The target is a minimum direct gap of 1.38 eV with a tolerance of 0.20 eV, among 11 crystals of three elements. Calculations use HSEsol in VASP 6.6.1, one candidate at a time. Structure relaxation had been done beforehand with PBE. The following table gives the mean atomic mass, already known, for each candidate.

| candidate | structure | mean atomic mass (u) |
|---|---|---|
| LaYO3 | P3m1 | 55 |
| Cs2NiF6 | Fm-3m | 49 |
| GaAlN2 | P3m1 | 31 |
| Cd2SeS | Cm | 84 |
| ZrTiO4 | I-4m2 | 34 |
| ScGaO3 | R3c | 33 |
| AlPO4 | I-4 | 20 |
| TiSiO4 | Cmmm | 23 |
| CsRbAu2 | Heusler | 153 |
| LaH3O3 | P6_3/m | 27 |
| Pb4Te3Se | P3m1 | 161 |

Earlier results for crystals of three elements show that those with a higher mean atomic mass mostly have a smaller minimum direct gap. This guides the choice.

The first calculation, for LaH3O3, gives a minimum direct gap of 5.20 eV. The result lies above the target. A crystal with a higher mean atomic mass comes next, CsRbAu2 (153 u), and gives 2.02 eV. The value is too high. Moving to a higher mean atomic mass, we take Pb4Te3Se, whose mean atomic mass is 161 u, and obtain 1.44 eV. This crystal is the one that was looked for, so the search ends after three runs.